Which of 9 crystals of space group P-3m1 that contain arsenic has a Fermi velocity of 2.636 ×10⁵ m/s, to within 0.050 ×10⁵ m/s? To answer this, the Fermi velocity is calculated candidate by candidate with PBE, using GPAW 26.7.0. The following table lists the mean atomic mass of each candidate, which is already known.

```
candidate  mean atomic mass (u)
VCrAs2                       63
MnCrAs2                      64
CoAuAs2                     101
VMnAs2                       64
CrFeAs2                      64
VMoAs2                       74
PtAs2                       115
VWAs2                        96
CoAgAs2                      79
```

Since earlier results for crystals of space group P-3m1 that contain arsenic show a higher Fermi velocity mostly accompanying a higher mean atomic mass, this relation serves as a guide in the search.

As the first candidate we take VMoAs2. Its Fermi velocity comes out at 3.145 ×10⁵ m/s.

The result is above the target, so we continue with MnCrAs2, a candidate with a lower mean atomic mass (64 u), and obtain 3.598 ×10⁵ m/s.

Against the expectation, the value for MnCrAs2 lies further from the target, which shows that the mean atomic mass does not determine the outcome by itself. We proceed with the search. Since the result lies above the target, we turn to a crystal with a lower mean atomic mass, namely VCrAs2 at 63 u. It gives 2.671 ×10⁵ m/s.

Since the value falls inside the tolerance, the search ends here with this crystal as the one sought.